The minimum direct gap of crystals of space group I-42m: a search for a target value

Calculations with PBE+D3(BJ) in GPAW are used to search 12 crystals of space group I-42m. The target is a minimum direct gap of 4.02 eV, with a tolerance of 0.05 eV. One candidate is calculated at a time. Before these calculations, all structures were relaxed with PBEsol.

The mean atomic mass requires no new calculation. The table shows it for every candidate.

| candidate | mean atomic mass (u) |
|---|---|
| MgZn3Te4 | 91.4 |
| AlGa3P4 | 45.0 |
| Ga3InP4 | 56.0 |
| KTl2AsO4 | 73.3 |
| Li2CdSnSe4 | 70.1 |
| Na2CdSnS4 | 50.7 |
| MgZn3O4 | 35.6 |
| KNa2AsO4 | 28.0 |
| Zn2GaCuS4 | 49.0 |
| Zn2InAgSe4 | 83.7 |
| MgZn3Se4 | 67.0 |
| Al4Sb3As | 68.5 |

For crystals of space group I-42m, earlier results indicate that the mean atomic mass and the minimum direct gap tend to move in opposite directions. This informs which candidate to try.

The search starts with KTl2AsO4, which gives 0.90 eV.

The result lies below the target. We therefore turn to a crystal with a lower mean atomic mass: KNa2AsO4, at 28.0 u. Its value is 4.00 eV.

The result matches the target of 4.02 eV. This crystal is the one sought.